Goal: among 9 crystals that contain aluminium, find one with a bulk modulus of 67 GPa within 5 GPa. Each candidate is calculated in turn with PET-OMat-S using UPET 0.3.1. The volume per atom of each candidate is known from earlier calculations, as listed below.

| candidate | structure | volume per atom (Å³) |
|---|---|---|
| Al5Cu5Ru2 | R3 | 13.540 |
| AlGa3In2P6 | Pm | 22.622 |
| Al6Ni2PtRh3 | P4mm | 13.248 |
| AlGa2In2As4P | Cm | 25.279 |
| Al2InAs2P | I-4m2 | 24.368 |
| ZrTaAlC | P6_3mc | 15.858 |
| TiAlRu6 | Pmm2 | 14.099 |
| AlFe4Pd2Bi | R3m | 14.981 |
| Al2InP3 | P3m1 | 22.593 |

Guiding the choice is a trend from earlier results for crystals that contain aluminium: those with a larger volume per atom mostly have a lower bulk modulus.

1. For Al2InP3, the first candidate, the bulk modulus is 74 GPa.
2. That is too high, so a crystal with a larger volume per atom is next: AlGa3In2P6, whose volume per atom is 22.622 Å³. It gives 70 GPa.

This is the crystal that was looked for. It meets 67 GPa, and the search needed two runs.